We looked for the thickness of a film with (11-20) faces at which the ionisation energy of Al2SbP (R3m) comes to 5.08 eV, give or take 0.04 eV. All runs were done with r2SCAN in VASP. Keep in mind that results exist only at 4.1, 8.3, 12.4 and 16.6 Å.

The search begins at 4.1 Å, with a result of 5.77 eV. An extreme setting was tried first. The value there is too high. Only one direction is left open. Setting 8.3 Å is run next. It yields 5.37 eV. The direction was right, the distance not yet. The next run, at 12.4 Å, gives 5.10 eV. That is within the tolerance, so the search stops here.